## A set minimum optical phonon frequency sought among crystals that contain indium

The question was which of 10 crystals that contain indium came to a minimum optical phonon frequency of 23.69 cm⁻¹, within 4.00 cm⁻¹. Candidates were calculated one after the other with PET-MAD-S 1.6 in UPET.

For each candidate the bulk modulus had been calculated before. The table gives these values.

| candidate | structure | bulk modulus (GPa) |
|---|---|---|
| AlIn2SbAs2 | Imm2 | 54 |
| InAuPd2Sn2 | P-3m1 | 80 |
| InCu3Ag2Sn2 | Pm | 80 |
| AlIn2As2P | Imm2 | 63 |
| Al3In2SbAs4 | R3m | 59 |
| Sc7InN8 | Cmmm | 194 |
| Ga2InAsP2 | I-4m2 | 67 |
| In5Sb3PN | R3m | 51 |
| LiIn2Rh | Heusler | 96 |
| In5Sb2AsN2 | C2 | 69 |

Earlier results for crystals that contain indium showed that those with a higher bulk modulus mostly had a higher minimum optical phonon frequency. This guided the choice of candidates.

The search began with AlIn2SbAs2. Result: 47.89 cm⁻¹.

To bring the value down toward the target, a lower bulk modulus was tried: In5Sb3PN, at 51 GPa, which gave 21.11 cm⁻¹.

Its result lay within the tolerance, so this was the crystal looked for. The search ended after two runs.